For NbVO4 (Cmmm), the strain along [100] under uniaxial stress is varied until the density equals 5.461 g/cm³ within 0.006 g/cm³. Each run uses PBEsol in VASP. The settings at which a run can be performed are -4.5, -3, -1.5 and 0 %, and no intermediate values are available.

The search starts at 0 %, which gives 5.341 g/cm³. −3 % is chosen next because the value so far is too low and stretching a crystal usually lowers its density. It gives 5.422 g/cm³. A straight line through the two latest results gives about −4.4 %. The nearest setting that can be used is −4.5 %. It gives 5.463 g/cm³. The result matches 5.461 g/cm³ within the tolerance. The search ends here.